Tuning the density of Ta3W2C5 (R-3m) by pressure

This search looks for the pressure at which the density of Ta3W2C5 (R-3m) hits 14.93 g/cm³ to within 0.01 g/cm³, using r2SCAN as implemented in VASP 6.6.1. Only 0, 2, 4 and 6 GPa are available as settings for a run.

The first run, at 0 GPa, gives 14.85 g/cm³. Our last value was too low, and since pressure raises the density, we know where to look next. The run at 2 GPa gives 14.93 g/cm³. That meets the target of 14.93 g/cm³ within the tolerance, so no further runs are needed.